Suppose we want the lattice parameter b of CoNi2Si6 (Immm) to be 5.5201 Å, within 0.0200 Å. At which share of Si replaced by Ge does this happen? We find out through calculations with PBE, run in VASP 6.6.1. Only 0, 33.3, 50, 83.3 and 100 % are available as settings for the runs, and any answer must be chosen from among them.

A first run at 50 % gives us 5.5561 Å. The value is above the target. Since one run does not show the direction, we try 0 % next and get 5.3823 Å. The last two runs define a straight line that crosses the target at around 40 %. At 33.3 %, the closest setting to that, the result is 5.5076 Å. The result lies within the tolerance, which means the search is finished. Reaching 5.5201 Å took three runs.